Dependence of the transverse strain of SrTi2PbO6 (I4mm) on strain along [100] under uniaxial stress

The question was at which strain along [100] under uniaxial stress the transverse strain of SrTi2PbO6 (I4mm) comes to 1.91 %, within 0.20 %. We answered it with PBE calculations in Quantum ESPRESSO. Runs can be performed at -1.5, -0.75, +0.75 and +1.5 %, and at no other setting.

At -1.5 %, the first calculation gave 2.28 %. So far the result is too high. It is known that a crystal that is stretched in one direction usually shrinks across it. The search therefore moves to +0.75 %. There the value is -0.98 %.

With the target between the results at -1.5 % and +0.75 %, the next run was placed at -0.75 %. It yielded 1.41 %. The search ends without a suitable setting. The neighbouring settings -1.5 % and -0.75 % bracket the target of 1.91 %. Both results lie outside the tolerance. The nearer result is 2.28 %, obtained at -1.5 %. Linear interpolation places the target at about -1.18 %.